### Tuning the in-plane stress of CrCoNi2B4 (Pm) by biaxial strain in the (001) plane

The aim is to find the biaxial strain in the (001) plane at which CrCoNi2B4 (Pm) has an in-plane stress of −2.68 GPa, within 0.60 GPa. Method: MACE-MPA-0 in MACE 0.3.16. Calculations can be done at -1.5, -0.75, +0.75 and +1.5 % and at no other setting.

Starting at −1.5 % gives −6.04 GPa. The value so far is too low. Since more stretching needs more tensile stress, the next setting is +0.75 %. It gives 2.76 GPa. A linear estimate from the last two runs puts the target near −0.64 %. The closest setting, −0.75 %, gives −2.94 GPa. At −0.75 % the result is −2.94 GPa, which meets the target of −2.68 GPa after three runs.